The question is at which biaxial strain in the (110) plane the volume per atom of Ca2MgGe2Pb (P-4m2) reaches 29.402 Å³, within 0.100 Å³. We answer it with PBE calculations in the unnamed plane-wave code. For this question, the choice is limited to -2.4, -1.2, 0, +1.2 and +2.4 %, since those are the only settings at which runs are possible.

We start at 0 %. This gives 28.937 Å³. The current value is too low, and stretching a crystal usually gives it more volume. This points to +2.4 % as the next setting. The run gives 29.975 Å³.

The last two runs suggest, by a straight line, a setting of about +1.1 %. At +1.2 %, the closest available, the result is 29.451 Å³. That meets the target within the tolerance, which ends the search after three runs.